Among 14 crystals of three elements, we calculate the Debye temperature of one candidate at a time with PBE in the unnamed plane-wave code, looking for one within 20 K of 601 K.

Previous calculations provide a starting point: the volume per atom of each candidate, shown here.

```
candidate     structure  volume per atom (Å³)
CaMgGe     half-Heusler                26.122
Ti3Si3N8            P-6                12.325
Al2CuAg            P2/m                15.395
GeSnO4             Immm                11.179
Sc2HgS4           P-42m                27.068
In3AsP2            P3m1                27.477
ZrZnF6            Fm-3m                16.925
Ti2Nb3N5           R-3m                10.316
TiMnCo2         Heusler                12.461
AgHgPd2            C2/m                17.263
Sn2SeS             R-3m                26.328
SnPb2Se3          P-3m1                29.325
MgSiO3             C2/m                10.380
Ta2NbC3           P-3m1                11.233
```

Earlier results for crystals of three elements offer a useful guide: those with a larger volume per atom mostly have a lower Debye temperature.

We start with Sc2HgS4, which comes out at 186 K. That falls short of the target, which points to a smaller volume per atom. The choice is Ta2NbC3, with a volume per atom of 11.233 Å³, and it comes out at 613 K. With this result, the search is over: this is the crystal we wanted, found after two runs.